### Candidates among crystals of space group I4mm for a required elastic constant C33

An elastic constant C33 of 248 GPa, within 20 GPa, was sought among 12 crystals of space group I4mm by calculating one candidate at a time with PBEsol in the unnamed plane-wave code.

For each candidate, the volume per atom is known from previous calculations and is shown in the table below.

| candidate | volume per atom (Å³) |
|---|---|
| ScIrSi3 | 16.04 |
| TaCrN2 | 10.94 |
| BaTa2Al2Pb3O12 | 12.29 |
| HfWSi | 16.41 |
| ZrTaCu | 16.91 |
| HfTaNbC3 | 11.34 |
| BaSrCa2Sb2O | 28.23 |
| BaAl2AuGe | 21.80 |
| SrNiGe3 | 18.58 |
| Zr2NbCN2 | 11.63 |
| AlNiAg | 13.56 |
| ZrTi2N2O | 10.31 |

For crystals of space group I4mm, earlier results indicate that the elastic constant C33 is mostly lower where the volume per atom is larger. This was taken into account when the candidates were chosen. The calculation for BaAl2AuGe, taken first, gave 108 GPa. As the value fell short of the target, SrNiGe3, whose volume per atom is smaller at 18.58 Å³, was calculated next and gave 143 GPa. Too low a result led to the choice of a crystal with a smaller volume per atom, namely ScIrSi3 (16.04 Å³), which yielded 259 GPa. Since the result corresponds to the target of 248 GPa, this crystal was taken as the one sought.